Finding the strain along [001] under uniaxial stress that gives TiGa (P4/mmm) a target uniaxial stress

We want to find the strain along [001] under uniaxial stress at which TiGa (P4/mmm) has a uniaxial stress of −2.624 GPa, to within 0.300 GPa, using PBE in CP2K 2026.2. Runs are only possible at the following settings: -2.4, -1.2, +1.2 and +2.4 %.

Starting from +1.2 %, the result is 1.420 GPa.

Our current value is too high. Physics points the way here: more stretching needs more tensile stress. Following that, we moved to −2.4 % and obtained −2.720 GPa.

With that, the result sits within the tolerance of the target, and the search closes after two runs.

An interpolation between the runs places the exact value of −2.624 GPa at about −2.32 %.